Using VASP and PBEsol, we sought the biaxial strain in the (111) plane at which the density of AlRu (CsCl type) comes to 7.901 g/cm³, with a tolerance of 0.020 g/cm³. We can run at -1.5, -0.75, 0, +0.75 and +1.5 % and at no other setting.

Starting at +0.75 %, we obtain 7.986 g/cm³. With the value too high and given that stretching a crystal usually lowers its density, the search continues at +1.5 %: 7.902 g/cm³. That is within tolerance, so no further run is needed. The search took two runs.